Setting the strain along the line at right angles to a shortest lattice vector under uniaxial stress to reach a target minimum direct gap in Hf2PtSeS5 (single layer)

The aim was a minimum direct gap of 1.231 eV for Hf2PtSeS5 (single layer), within 0.006 eV, by varying the strain along the line at right angles to a shortest lattice vector under uniaxial stress. Calculations used PBE in Quantum ESPRESSO. Only -1, 0, +1 and +2 % are available as settings for the runs.

We started at 0 %. This gives 1.248 eV. The value is too high, and one run does not show which way to go. A run at -1 % gives 1.279 eV. A straight line through the last two runs reaches the target at about +0.5 %. The nearest available setting is +1 %, which gives 1.219 eV. No setting met the tolerance. The target of 1.231 eV lies between the results for 0 % and +1 %, which are neighbouring settings, but neither result is close enough. The closest is +1 %, with 1.219 eV. A straight line between the two results reaches the target at about +0.6 %.

All runs described above are collected in the following table, in order.

| strain (%) | minimum direct gap (eV) |
|---|---|
| 0 | 1.248 |
| -1 | 1.279 |
| 1 | 1.219 |